Calculations with SevenNet-l3i5 in SevenNet 0.13.0 locate the strain along [111] under uniaxial stress at which the maximum zone-centre phonon frequency without LO shift of AlN (rock salt) comes to 392.11 cm⁻¹, accepting a deviation of 1.00 cm⁻¹. We compute this quantity only at -1, 0, +1 and +2 %.

The first run, at 0 %, gives 383.49 cm⁻¹. This lies below the target, and one point cannot show how the value changes, so a second run follows at −1 %. It gives 392.57 cm⁻¹. This result lies within the tolerance, and the search ends. The runs, interpolated, reach precisely 392.11 cm⁻¹ at approximately −0.95 %.